I want to find the strain along [1-100] under uniaxial stress at which the band gap of W3Te4Se2 (P3m1) reaches 0.393 eV, within 0.007 eV, using rev-vdW-DF2 calculations in VASP 6.6.1. My runs have to be done at one of -1.6, -0.8, 0, +0.8 and +1.6 %.

At 0 % the result is 0.468 eV.

The value is above the target. To find out which way to move, I ran +0.8 %, which gives 0.432 eV.

By a straight line through the last two results, the target lies at about +1.67 %. I ran the nearest setting, +1.6 %, and got 0.394 eV.

Close enough to 0.393 eV. Search done.